Which of 11 crystals that contain tellurium has a band gap of 1.13 eV within 0.06 eV is determined by PBE+D3(BJ) calculations in SIESTA, one candidate at a time. The formation energy of each candidate is known from earlier calculations:

```
candidate,formation energy (eV/atom)
Ga8TeSe6S (Cm),-0.5703
BaLiTeF (P4/nmm),-2.4921
BaAgTeF (P4/nmm),-2.0950
ZnIn2Te3Se (Cm),-0.3459
Sb2Te3 (Pnma),-0.0748
Ga2TeSe (P-6m2),-0.4303
GaTe (C2/m),-0.3209
Zn10TeSe8S (Cm),-0.5742
Ga4TeSe3 (Cm),-0.5062
Na2Cd3Te4 (P-43m),-0.4375
AlGa2In9Te3Se9 (P31m),-0.4406
```

Earlier results for crystals that contain tellurium show that those with a higher formation energy mostly have a smaller band gap, which guides the choice.

The band gap of Ga2TeSe, the first candidate, comes out as 0.21 eV. The result is too low. Next is Ga8TeSe6S, whose formation energy is lower (-0.5703 eV/atom), giving 0.65 eV. This is too low, so a crystal with a lower formation energy is next: BaAgTeF, at -2.0950 eV/atom. It gives 1.77 eV. The value is above the target. A candidate with a higher formation energy, Zn10TeSe8S at -0.5742 eV/atom, gives 1.11 eV. The result is within tolerance, and the search ends with this crystal after four runs.